Tuning the mean nearest-neighbour distance of Ga3InSb2As2 (Pm) by adjusting the biaxial strain in the (001) plane

Our target is a mean nearest-neighbour distance of 2.5721 Å for Ga3InSb2As2 (Pm), within 0.0020 Å, and the setting to vary is the biaxial strain in the (001) plane. Each run is a PET-OMat-S calculation in UPET 0.3.1. The choice is limited, as the calculations can be carried out only at -3, -2, -1 and 0 %.

At 0 %, the starting point, the result is 2.5922 Å.

Because stretching a crystal usually moves its atoms apart, a value that is too high points towards -2 %. Running that setting yields 2.5711 Å.

This falls within the tolerance of the target, and the search ends after two runs.